### Screening crystals of space group P4/nmm by degree of spin polarisation near the Fermi level

The question is which of 8 crystals of space group P4/nmm reaches a degree of spin polarisation near the Fermi level of 38.0 %, within 0.9 %. I compute the candidates one by one with LDA in CP2K.

The table gives the volume per atom of each candidate, taken from earlier calculations.

```
candidate  volume per atom (Å³)
FeTe                      20.74
RbMnBi                    31.23
RbMnP                     25.25
CaMnSn                    23.13
RbMnSb                    29.10
CoS                       14.62
CaMnZn                    19.50
CaMnPb                    23.90
```

I chose candidates with this in mind: among crystals of space group P4/nmm, earlier results show that the degree of spin polarisation near the Fermi level is mostly higher where the volume per atom is larger.

1. I start with FeTe, whose degree of spin polarisation near the Fermi level comes out at 30.8 %.
2. Too low, so next comes CaMnPb with a larger volume per atom of 23.90 Å³, giving 37.4 %.

With this result, the search is complete. This is the crystal I was after.